At what biaxial strain in its plane does the ionisation energy of PtSn2Se2S4 (single layer) reach 6.21 eV, within 0.01 eV? We answer this with PBE calculations in the unnamed plane-wave code. Runs are limited to -1.6, -0.8, 0, +0.8 and +1.6 %, and no intermediate settings are available.

We begin at 0 %, which gives 6.27 eV. The value exceeds the target. Since one run alone does not indicate the direction, we try +1.6 % next and obtain 6.38 eV. A straight line through the last two runs reaches the target at about -0.87 %. The nearest available setting is -0.8 %, which gives 6.21 eV. This lies within the tolerance, and the search is complete after three runs in total.